For InSe (R3m), I look for the biaxial strain in the (0001) plane at which the lattice thermal conductivity at 300 K comes to 7.16 W/(m K), within 0.05 W/(m K), using PET-OMat-S+D3(BJ) in UPET 0.3.1. The available runs cover -3, -2, -1 and 0 %, with nothing in between.

The first result, at 0 %, is 6.75 W/(m K). A value below the target came from the very first run, which used an extreme setting. Only the settings on the opposite side are left, and −1 % is tried next, giving 6.94 W/(m K). Drawing a straight line through the last two results, I expect the target near −2.2 %. I run the nearest available setting, −2 %, and get 7.17 W/(m K). That meets the target: at −2 % the value is 7.17 W/(m K), after three runs in all.